**A target density among crystals that contain tantalum**

Which of 8 crystals that contain tantalum has a density of 14.983 g/cm³, within 0.300 g/cm³? We calculate the density for one candidate at a time with EAM in LAMMPS 22 Jul 2025.

The following table gives the known mean atomic mass for each candidate.

```
candidate          mean atomic mass (u)
TiTaFe2 (Heusler)                  85.1
Ta2Mo (Fmmm)                      152.6
TiTaCu2Ag (I4mm)                   92.8
Ta2W2Mo (Fmm2)                    165.1
Ta5W (P2/m)                       181.4
Mg7Ta (Fm-3m)                      43.9
TiTaW2Mo4 (R-3m)                  122.5
TaMo2 (I4/mmm)                    124.3
```

Within crystals that contain tantalum, earlier results show that the density is mostly higher when the mean atomic mass is higher. Candidates are chosen with this in mind.

Starting with TiTaFe2, we get 10.248 g/cm³. Since the value is below the target, the next choice is TiTaW2Mo4, whose mean atomic mass is higher at 122.5 u. The result is 12.527 g/cm³. A straight line through the last two results puts the target at a mean atomic mass of about 162.8 u. Of those left, Ta2W2Mo comes nearest (165.1 u), and it gives 16.534 g/cm³. The last two results, joined by a straight line, point to a mean atomic mass near 148.6 u. Running Ta2Mo, whose mean atomic mass of 152.6 u is the nearest among those left, gives 14.847 g/cm³. The search ends with this crystal, which meets the target after four runs.